Which of 13 films with (010) faces has an electron affinity of 2.0 eV, within 0.2 eV? The electron affinity is calculated with PBEsol in the unnamed plane-wave code, one candidate at a time.

Earlier calculations provide the band gap for each candidate, as listed in the table.

| candidate | crystal structure | film | band gap (eV) |
|---|---|---|---|
| ZnCd3HgTe5(010) | Cm | 9.1 Å | 1.28 |
| KCSN(010) | Pbcm | 16.4 Å | 4.03 |
| Ag2GeTeS2(010) | Imm2 | 5.9 Å | 0.41 |
| SrAgBiSe3(010) | P2_1/m | 4.2 Å | 1.51 |
| Sc2GeTe3Se(010) | Imm2 | 5.8 Å | 0.41 |
| TlAgTe(010) | Pnma | 9.7 Å | 0.80 |
| Pb2Bi2Te5(010) | Cm | 6.3 Å | 1.07 |
| Ba2LaTaO6(010) | C2/m | 6.0 Å | 2.32 |
| NiWO4(010) | P2/c | 11.2 Å | 0.33 |
| Al3SbAsP(010) | Cm | 4.1 Å | 1.76 |
| PbO2(010) | Pbcn | 14.8 Å | 0.16 |
| CdSiN2(010) | Pna2_1 | 6.7 Å | 1.49 |
| NbGaO4(010) | Cmmm | 13.4 Å | 1.89 |

In earlier results for films with (010) faces, the band gap and the electron affinity mostly move in opposite directions. A larger band gap thus points to a smaller electron affinity. This guides the choice. For NbGaO4(010), the first candidate, the electron affinity is 5.3 eV. This is too high. So a crystal with a larger band gap is next: KCSN(010), with a band gap of 4.03 eV. It gives 1.9 eV. This crystal meets the target of 2.0 eV. No more candidates need testing.